We determine the pressure at which the volume per atom of HfCd4SnO8 (P2/m) reaches 12.84 Å³, within 0.03 Å³, using SevenNet-l3i5 calculations in SevenNet 0.13.0. Calculations are available only at 0, 2.5, 5 and 7.5 GPa.

At 2.5 GPa, the first calculation yields 13.08 Å³.

It is known that pressure lowers the volume per atom. As the result was too high, the search moved to 7.5 GPa and obtained 12.66 Å³.

Drawing a straight line through the last two results gives about 5.4 GPa for the target. At 5 GPa, the nearest setting available, the result is 12.86 Å³.

The result meets the target of 12.84 Å³ within the tolerance, ending the search after three runs.